For HgTe (wurtzite), the thickness of a film with (10-10) faces yielding a band gap of 1.01 eV to within 0.04 eV is sought. PBEsol calculations with GPAW are used for this purpose. The accessible settings were limited to 4, 8, 12 and 16 Å, and no intermediate values were considered.

The first run, at 8 Å, gives 0.70 eV. As this value lies below the target and the direction of change is not yet known, a second run is performed at 4 Å, giving 1.01 eV. With this value, the target of 1.01 eV is reached within the tolerance after two runs, and the search was stopped.